Here's the question. At what pressure does the lattice parameter c of W2MoO9 (P4/mmm) reach 11.4058 Å, within 0.0060 Å? We answer it with r2SCAN calculations in VASP. The choices are 0, 2, 4 and 8 GPa. Those are the only settings we can run.

Let's begin at 2 GPa. We get 11.3791 Å.

Our value is too low. Because pressure usually shortens the lattice parameters, the next step is 0 GPa. It gives 11.4095 Å. That is within the tolerance. We stop here.